Here's a search for the pressure at which GaAlN2 (R-3m) has a mean nearest-neighbour distance of 2.057 Å (tolerance 0.002 Å). All runs are PBE, done in CP2K 2026.2. Runs are limited to 0, 3, 6 and 12 GPa, and no other settings are available.

Starting at 0 GPa, the result is 2.074 Å. The current value is too high, and pressure usually brings the atoms closer together. That makes 3 GPa the sensible next step. It gave 2.065 Å.

A straight line through the last two runs hits the target at about 5.7 GPa. The nearest setting available is 6 GPa, which gives 2.057 Å. That meets the target: 6 GPa gives 2.057 Å, against 2.057 Å, after three runs.